To find a crystal with a band gap of 1.685 eV, within 0.090 eV, among 11 crystals of three elements, the candidates are calculated successively with RPBE in VASP. Previous calculations supply the following values of the mean nearest-neighbour distance for the candidates.

```
candidate                  mean nearest-neighbour distance (Å)
Mg3ZnS4 (Pm-3m)                                           2.62
BaTiO3 (cubic perovskite)                                 2.20
CdSnP2 (I-42d)                                            2.59
Li2MgBi (P4/mmm)                                          3.13
ScAl3N4 (Pm-3m)                                           2.12
NbMoN2 (P-6m2)                                            2.20
SrNi2As2 (I4/mmm)                                         2.58
ZrHfN2 (P-6m2)                                            2.29
Ga3BAs4 (P-43m)                                           2.31
CoCuSn2 (Pnnm)                                            2.61
Ti2SnO6 (C222)                                            1.84
```

The choice is guided by a trend in earlier results for crystals of three elements: those with a larger mean nearest-neighbour distance mostly show a smaller band gap.

CdSnP2 is calculated first and gives 0.237 eV.

Being too low, this value points to a crystal with a smaller mean nearest-neighbour distance. ScAl3N4, with 2.12 Å, is calculated next and gives 2.167 eV.

To lower the result, the search moves to a larger mean nearest-neighbour distance, selecting ZrHfN2 (2.29 Å). The value obtained is 0.000 eV.

The result lies below the target. A candidate with a smaller mean nearest-neighbour distance is therefore selected, namely BaTiO3, at 2.20 Å, and its calculation yields 1.738 eV.

The result matches the target of 1.685 eV, so this crystal is the one sought.